# Finding the share of As replaced by P that gives Hg2GeSnAs4 (I-4) a target mean nearest-neighbour distance

The aim was a mean nearest-neighbour distance of 2.4197 Å for Hg2GeSnAs4 (I-4), to within 0.0040 Å, by adjusting the share of As replaced by P. The calculations used MACE-MPA-0+D3(BJ) in MACE. Please keep in mind that only 0, 25, 50, 75 and 100 % can be computed. Intermediate settings are not accessible.

At 0 %, the calculation gives 2.5298 Å.

With the first run at the end of the available range giving a value that is too high, all remaining settings lie on one side of it. Of these, 50 % is tried next and gives 2.4409 Å.

That moved toward the target without reaching it. Continuing in the same direction to 100 % gave 2.4099 Å.

A straight line through the last two runs reaches the target at about 84 %. The nearest available setting is 75 %, which gave 2.4193 Å.

This lies within the tolerance, so the search ends here.